Task: among 13 crystals that contain lanthanum, find one whose bulk modulus is 67.49 GPa, within 6.00 GPa. Candidates are computed one after another. We use MACE-MPA-0 in MACE. The table gives the formation energy for each candidate. These values come from earlier calculations.

\begin{tabular}{lrr}
\hline
candidate & structure & formation energy (eV/atom) \\
\hline
La3In & Cu3Au type & -0.3103 \\
Ca2LaRuO6 & R-3 & -2.5231 \\
La2Ga8Co & P4/mmm & -0.4625 \\
CaLaTi2O6 & Fm-3m & -3.3119 \\
La2YScO6 & P2\_1/c & -3.6506 \\
La2CuAgSi2 & P-6m2 & -0.5591 \\
LaGd3S6 & P3m1 & -2.0343 \\
LaLuTl2S4 & C2/m & -1.4984 \\
CaLa2ZrO6 & P2\_1/c & -3.5169 \\
La2ScAlO6 & P2\_1/c & -3.5639 \\
La6LuSc & Pmm2 & 0.0468 \\
NaLaSn2O6 & Pmm2 & -2.2359 \\
LaYTi2O6 & P-3m1 & -3.2786 \\
\hline
\end{tabular}

Among crystals that contain lanthanum, a higher formation energy mostly goes with a lower bulk modulus. Earlier results show this. We use it to pick the next candidate. The search begins with LaLuTl2S4. It gives 33.19 GPa. This is too low. So a crystal with a lower formation energy comes next. That is NaLaSn2O6, with a formation energy of −2.2359 eV/atom. It gives 144.86 GPa. The linear estimate from the last two results is a formation energy of about −1.7249 eV/atom. The closest remaining candidate is LaGd3S6, with −2.0343 eV/atom. Its result is 65.40 GPa. This crystal fits. The search is complete after three runs.